# A target longitudinal speed of sound among crystals that contain lanthanum

Which of 10 crystals that contain lanthanum has a longitudinal speed of sound of 6.021 km/s, within 0.070 km/s? The longitudinal speed of sound is calculated for one candidate at a time with PBEsol in VASP 6.6.1. Below, the candidates are listed together with their mean atomic mass, which is known beforehand.

| candidate | structure | mean atomic mass (u) |
|---|---|---|
| La3ScP4 | Pm-3m | 73 |
| La2ZnSi | Amm2 | 93 |
| La2TiPbO6 | R-3 | 63 |
| LaPO4 | I4_1/amd | 39 |
| NaLaTi2O6 | P4/mmm | 35 |
| LaNiSb | half-Heusler | 106 |
| La2S3 | P-3m1 | 75 |
| La4PS3 | Pm-3m | 85 |
| LaRu2P2 | I4/mmm | 81 |
| La2SeO2 | P-3m1 | 78 |

The choice is guided by earlier results for crystals that contain lanthanum. In these, the crystals with a higher mean atomic mass mostly have a lower longitudinal speed of sound.

The first candidate is La4PS3. Its longitudinal speed of sound comes out as 5.156 km/s. Too low. Following the rule of thumb, we pick La3ScP4, with a lower mean atomic mass of 73 u. The result is 5.391 km/s. Linear estimate from the last two results: mean atomic mass about 41 u. The nearest remaining candidate, LaPO4 at 39 u, gives 6.052 km/s. This result is within the tolerance, so this is the crystal being sought.